**Si3Ge5 (P3m1): maximum zone-centre phonon frequency without LO shift as a function of pressure**

The question is at which pressure the maximum zone-centre phonon frequency without LO shift of Si3Ge5 (P3m1) reaches 469.56 cm⁻¹, within 3.00 cm⁻¹. Calculations with GFN1-xTB in tblite answer it. The permitted settings are 0, 2, 4 and 6 GPa. Runs at other settings are not possible.

A first calculation at 0 GPa yields 427.44 cm⁻¹. The first setting tried was the outermost one available. The value it produced was too low. Only one direction is left open. The next run uses 4 GPa and returns 467.84 cm⁻¹. This is close enough to the target. No further runs are needed.